### Selecting from crystals that contain indium by maximum zone-centre phonon frequency without LO shift

Among 11 crystals that contain indium, one with a maximum zone-centre phonon frequency without LO shift of 545.18 cm⁻¹ (tolerance 2.00 cm⁻¹) is sought. Candidates are calculated one after the other with GFN1-xTB in tblite.

Earlier calculations provide the bulk modulus for every candidate, as summarised below.

```
candidate    structure  bulk modulus (GPa)
Al2Ga2InP5        Imm2                71.4
In5AsP4            I-4                64.5
AlIn4P5            R3m                67.5
Al2In3As3P2        R3m                62.3
AlGa3In2P6          Cm                61.2
In5As2P3         I-4m2                61.6
YGa6InN8         P-42m                95.1
Al2GaIn4P7         R3m                68.9
Al5InAs4P2        Pmm2                68.0
In6AsP5           Pmm2                65.0
Al5InP6           Pmm2                69.7
```

The choice of candidates is guided by earlier results for crystals that contain indium, in which a higher bulk modulus mostly came with a higher maximum zone-centre phonon frequency without LO shift.

The first candidate is Al5InAs4P2, and its maximum zone-centre phonon frequency without LO shift comes out as 403.92 cm⁻¹.

This is too low, so a crystal with a higher bulk modulus is next: YGa6InN8, whose bulk modulus is 95.1 GPa. It gives 543.93 cm⁻¹.

The search is complete after two runs, with this crystal as the result.